# Searching among films with (001) faces that contain antimony for a given net spin moment per atom

Which of the 8 films with (001) faces that contain antimony has a net spin moment per atom of 1.273 μB, within 0.040 μB? We calculate the net spin moment per atom of one candidate after another with PBE in VASP 6.6.1.

The following table gives the density of states near the Fermi level of every candidate, as found in earlier calculations.

| candidate | crystal structure | film | DOS within 0.2 eV of the Fermi level (states/eV per atom) |
|---|---|---|---|
| Fe3Ni2Sb10(001) | – | 8 Å, Ni at the surface | 0.89 |
| MnCrAlSb(001) | P2_1 | 9.9 Å | 0.78 |
| Mn2AlSb(001) | P2_1 | 14.8 Å | 0.64 |
| Mn3SbP2(001) | – | 9 Å, Sb at the surface | 0.69 |
| Cr2Fe3Sb10(001) | – | 8 Å, Cr at the surface | 0.96 |
| FeSb2(001) | Pnnm | 8.3 Å | 0.93 |
| GdScSb2(001) | – | 12 Å, Gd at the surface | 0.20 |
| Fe3Co2Sb10(001) | – | 8 Å, Co at the surface | 0.95 |

To decide which candidate to try, we rely on earlier results for films with (001) faces that contain antimony, in which those with a higher density of states near the Fermi level mostly have a smaller net spin moment per atom.

The search starts with Cr2Fe3Sb10(001), for which the result is 0.718 μB. Since the result is below the target, we turn to a crystal with a lower density of states near the Fermi level, namely Mn3SbP2(001) (0.69 states/eV per atom). It gives 1.048 μB. As this falls short, the next choice is Mn2AlSb(001), whose density of states near the Fermi level of 0.64 states/eV per atom is lower, and its result is 1.259 μB. That is the answer: Mn2AlSb(001), with a value of 1.259 μB, meets the target of 1.273 μB, found after three runs.